A search over crystals that contain lead for a chosen minimum direct gap

The task is to find, among 10 crystals that contain lead, a crystal whose minimum direct gap is 2.97 eV to within 0.20 eV. Each candidate is calculated in turn with HSE06@PBE, using GPAW. All calculations start from structures that were relaxed with rev-vdW-DF2 in a previous step. The mean atomic mass of every candidate is known in advance and is given in the following table.

| candidate | mean atomic mass (u) |
|---|---|
| PbI2 (Cmce) | 153.67 |
| Pb3SO6 (Cmcm) | 74.97 |
| Sn2PbO3 (Pmmn) | 82.10 |
| MgPbF4 (Pmn2_1) | 51.25 |
| Pb3SO6 (P2_1/m) | 74.97 |
| MgPbSeS (P6_3mc) | 85.63 |
| CdPbO2 (P4/nmm) | 87.90 |
| Ag2PbBiI (P3m1) | 151.76 |
| BaSn2PbF8 (C2/m) | 61.16 |
| HgPbSeS (R3m) | 129.71 |

Earlier results for crystals that contain lead show that those with a higher mean atomic mass mostly have a smaller minimum direct gap, and we use this to guide the choice of candidates. We start with CdPbO2, whose minimum direct gap comes out as 2.55 eV. Since we are below the target, the next candidate should have a lower mean atomic mass. We choose Pb3SO6 (Cmcm), whose mean atomic mass is 74.97 u, and get 3.87 eV. From the last two results, a linear estimate gives a mean atomic mass of roughly 83.79 u. Among the candidates left, Sn2PbO3 is nearest with 82.10 u. The result is 2.77 eV. With this result the search is over, because this crystal is the one being sought.